Which of 12 crystals that contain selenium has a minimum direct gap of 3.43 eV, within 0.06 eV? We calculate the minimum direct gap one candidate at a time with MS2 in VASP. The structures used here were obtained from an earlier relaxation with r2SCAN. For all candidates, the mean atomic mass is available beforehand:

```
candidate          mean atomic mass (u)
Zn4Te2SeS (P3m1)                     78
MgPbSeS (P-6m2)                      86
CaSe (rock salt)                     60
Zn2SeS (Cm)                          60
Pb2SeS (R-3m)                       131
Zn4Te3Se (P-4m2)                     90
Zn2Cd3Se2S3 (Cm)                     72
ZnSe (P6_3mc)                        72
Cd6HgTe6Se (Cm)                     123
Pb3TeSe2 (P-3m1)                    151
CdSe (wurtzite)                      96
NbCu3Se2S2 (Cmm2)                    63
```

Earlier results for crystals that contain selenium show that a higher mean atomic mass mostly goes with a smaller minimum direct gap, which guides the choice of candidates. Starting with CdSe, we obtain a minimum direct gap of 0.97 eV. This is too low, so a crystal with a lower mean atomic mass follows: CaSe, with 60 u. It gives 3.45 eV. After two runs, this crystal is identified as the one sought.